The goal is a mean nearest-neighbour distance of 2.4221 Å for YN (rock salt), give or take 0.0009 Å. The question is what biaxial strain in the (111) plane gets there. We use HSE06 calculations in the unnamed plane-wave code to find out. Runs were possible at a fixed set of settings only. These were -1.5, -1, -0.5 and 0 %.

A first calculation at 0 % gives 2.4408 Å. The current value is too high. Here the physics helps, since stretching a crystal usually moves its atoms apart. The next setting is therefore −0.5 %. It gives 2.4346 Å. A straight line through the last two runs hits the target at about −1.51 %. The nearest available setting is −1.5 %. It gives 2.4222 Å. That is within the tolerance, and the search ends.